## Screening crystals that contain tellurium for a target Fermi velocity

Our question: which of 9 crystals that contain tellurium has a Fermi velocity of 2.1 ×10⁵ m/s, within 0.2 ×10⁵ m/s? We calculate the Fermi velocity for one candidate at a time, with optB86b-vdW in VASP. A note on structures. These were relaxed with PBE+D3(BJ) before the calculations here. Each candidate's mean atomic mass is known in advance. The table gives it:

| candidate | mean atomic mass (u) |
|---|---|
| Cu2TeS (P4mm) | 72 |
| NbTe2 (CdI2 type) | 116 |
| PtTe (rock salt) | 161 |
| ZrTeSe (P3m1) | 99 |
| PtTe (NiAs type) | 161 |
| VTe2 (CdI2 type) | 102 |
| PtTe (R-3m) | 161 |
| NbTeS (R3m) | 84 |
| HfTeS (P3m1) | 113 |

In earlier results for crystals that contain tellurium, mean atomic mass and Fermi velocity mostly rise together. So we pick candidates by their mean atomic mass.

1. First up: PtTe (NiAs type). We get a Fermi velocity of 6.4 ×10⁵ m/s.
2. Since the value exceeds the target, the next candidate should have a lower mean atomic mass. This is HfTeS, at 113 u, which yields 3.9 ×10⁵ m/s.
3. Too high, so the next pick has a lower mean atomic mass. That is NbTeS, at 84 u, and it comes out at 2.2 ×10⁵ m/s.

This crystal meets the target, 2.1 ×10⁵ m/s, and we stop after three runs.